### Share of Al replaced by Ga needed for a given electronic permittivity in MgAl2O4 (R3m)

The electronic permittivity of MgAl2O4 (R3m) is to be brought to 3.720, within 0.040, by varying the share of Al replaced by Ga. Each run is a PBEsol calculation in the unnamed code. Only the settings 0, 25, 50, 75 and 100 % are available for runs.

First run: 25 %, giving 3.343. The value is below the target, but one run cannot show the direction. At 75 % the result is 3.725. The target 3.720 is met within the tolerance, and the search ends.